Which of 11 crystals of space group P-62m has a longitudinal speed of sound of 4.700 km/s, within 0.100 km/s? The longitudinal speed of sound is calculated for one candidate at a time with SevenNet-0 in SevenNet 0.13.0.

Each candidate's mean atomic mass, known beforehand, is given in the table below.

| candidate | mean atomic mass (u) |
|---|---|
| Co2Rh3Ru7 | 94.51 |
| FeCo2MoP2 | 55.27 |
| Zr3Ga2Cu4 | 74.14 |
| ScNiGe | 58.76 |
| ZrNiSn | 89.54 |
| Hf2P | 129.32 |
| YCdPd | 102.58 |
| LaFeGe | 89.13 |
| Ti3Co3Si2Ge | 49.91 |
| TiMoSi | 57.30 |
| Lu3Sc5Te | 97.48 |

For crystals of space group P-62m, earlier calculations indicate that the longitudinal speed of sound is mostly lower where the mean atomic mass is higher. The selection of candidates follows this trend.

LaFeGe is taken first. Its longitudinal speed of sound is 3.283 km/s.

The result falls short of the target. The next candidate is therefore TiMoSi, whose mean atomic mass is lower at 57.30 u, and it yields 6.074 km/s.

Drawing a straight line through the two latest results gives a mean atomic mass of roughly 72.97 u. Zr3Ga2Cu4, with 74.14 u, is nearest among those remaining and returns 4.813 km/s.

The mean atomic mass of the wanted crystal should lie between 74.14 u and 89.13 u, on the evidence of the results so far and the rule behind the search. No untried candidate is to be found there, so the search stopped after three runs. The nearest result was 4.813 km/s, for Zr3Ga2Cu4.